For KInPd (half-Heusler), we searched for the pressure that brings the mean nearest-neighbour distance to 2.9989 Å, allowing a deviation of 0.0060 Å, using PBE as implemented in GPAW 26.7.0. Runs are available at 0, 1.5, 3 and 4.5 GPa and at no other settings.

At 0 GPa, the starting point, the result is 3.0442 Å.

The value so far is too high. Since pressure usually brings the atoms closer together, the next run moved to 1.5 GPa, which gave 2.9973 Å. This meets the target of 2.9989 Å within the tolerance, which concludes the search.